Goal: a Young's modulus of 124.07 GPa (tolerance 7.00 GPa) among 12 crystals of space group I4_1/amd that contain oxygen. Method: PBEsol in the unnamed code, one candidate per run.

For each candidate, the volume per atom from earlier calculations is as follows.

| candidate | volume per atom (Å³) |
|---|---|
| ZrO2 | 14.2 |
| TaBO4 | 8.8 |
| NbO2 | 11.6 |
| ZrGeO4 | 11.7 |
| TaAlO4 | 10.6 |
| TiO2 | 11.3 |
| ZnCr2O4 | 10.1 |
| TaGaO4 | 11.0 |
| MgCr2O4 | 10.2 |
| ThGeO4 | 14.3 |
| BSbO4 | 9.1 |
| IrO2 | 12.0 |

For crystals of space group I4_1/amd that contain oxygen, earlier results show that a larger volume per atom mostly goes with a lower Young's modulus, and I choose the next candidate on that basis.

I started with TaGaO4 and obtained 225.30 GPa. To bring the value down, I picked ZrO2, with a larger volume per atom (14.2 Å³), and got 106.06 GPa. The result is below the target. Next came IrO2, with a smaller volume per atom of 12.0 Å³, which gave 211.91 GPa. After three runs, I am ending the search without a match. Based on the results so far and the rule guiding the search, the crystal I am looking for should have a volume per atom between 12.0 Å³ and 14.2 Å³, but none of the untried candidates falls in that range. The closest result was that of ZrO2, with 106.06 GPa.